### Determination of the biaxial strain in the (001) plane yielding a specified density for CdF2 (fluorite)

For CdF2 (fluorite), the biaxial strain in the (001) plane that brings the density to 6.336 g/cm³ within 0.010 g/cm³ was sought through calculations with PBEsol in SIESTA. Runs are restricted to the settings 0, +0.8, +1.6 and +2.4 %.

At +0.8 %, the first calculation yielded 6.306 g/cm³.
Because stretching a crystal usually lowers its density, a value that is too low indicates on which side the next setting should lie. Accordingly, 0 % was tried, with a result of 6.362 g/cm³.
The search ended without a suitable setting. The target of 6.336 g/cm³ lies between the results for the neighbouring settings 0 % and +0.8 %, but neither is within the tolerance. The closer of the two is 0 %, with 6.362 g/cm³, and a straight line between the two results reaches the target at about +0.37 %.